**Control of the refractive index at 193 nm of CdS (rock salt) through the share of Cd replaced by Hg**

I searched for the share of Cd replaced by Hg at which the calculated refractive index at 193 nm of CdS (rock salt) equals 1.13 within 0.01. All runs used PBEsol in VASP. I could run the calculations only at the following settings: 0, 25, 50, 75 and 100 %.

The first run, at 0 %, gave 1.41. At the extreme setting used first, the result came out too high. This left settings on one side only, and the following run, at 25 %, gave 1.31. From a straight line through the previous two runs, I estimated about 70 %. The nearest setting available was 75 %, where the value came out as 1.17. A linear estimate from the last two results puts the target near 89 %. I used the closest available setting, 100 %, which gave 1.13. Since this value lies within the tolerance, no further runs were needed, and the search took four runs in total.